Finding the biaxial strain in the (100) plane that gives ZrPtS4 (C2/m) a target volume per atom

Calculations with optB88-vdW in CP2K 2026.2 are used to find at which biaxial strain in the (100) plane the volume per atom of ZrPtS4 (C2/m) comes to 21.364 Å³, within 0.040 Å³. Calculations can be done at -1.5, -0.75, 0, +0.75 and +1.5 % only.

The first run, at 0 %, gives 20.989 Å³. The current result is too low. It is known that stretching a crystal usually gives it more volume. This points to +0.75 %, which gives 21.167 Å³.

From a straight line through the last two points, the target lies at about +1.58 %. The run at +1.5 % gives 21.337 Å³. This is within the tolerance, so the search ends.